To identify which of 14 crystals that contain nitrogen has a longitudinal speed of sound of 8.1 km/s within 0.1 km/s, we compute the longitudinal speed of sound of individual candidates sequentially with PBEsol in Quantum ESPRESSO.

The following table gives the volume per atom of the candidates, taken from previous calculations.

| candidate | structure | volume per atom (Å³) |
|---|---|---|
| LiTi2N3 | Cmcm | 10.95 |
| Sc2AlGa3N6 | P31m | 12.09 |
| Ga2InN3 | I-4m2 | 12.66 |
| Y2ScAlN4 | P2/m | 12.08 |
| MgSiN2 | I-42d | 10.62 |
| MgGeN2 | I-42d | 11.78 |
| YScN2 | R3m | 15.98 |
| AgCNO | R3m | 14.63 |
| ScInN2 | P4/nmm | 11.84 |
| TaV2N3 | P-6m2 | 9.18 |
| ZnGeN2 | I-42d | 11.29 |
| Al2GaN3 | Immm | 8.66 |
| YAl3N4 | Cmmm | 9.93 |
| SrZrN2 | R-3m | 14.24 |

As earlier results for crystals that contain nitrogen show, candidates whose volume per atom is larger usually have a longitudinal speed of sound that is lower. The search is steered by this trend.

We begin with YAl3N4, for which the longitudinal speed of sound comes out as 9.4 km/s. The value lies above the target. The next candidate, ZnGeN2, has a larger volume per atom of 11.29 Å³ and gives 7.2 km/s. The linear estimate based on the preceding two results gives a volume per atom of roughly 10.73 Å³. We therefore calculate MgSiN2 (10.62 Å³), the closest remaining candidate, and obtain 9.9 km/s. A straight line through the last two results places the target at a volume per atom of about 11.07 Å³. Among the remaining candidates, LiTi2N3 (10.95 Å³) comes closest and gives 8.1 km/s. This crystal is therefore the one sought, and the search ends after four runs.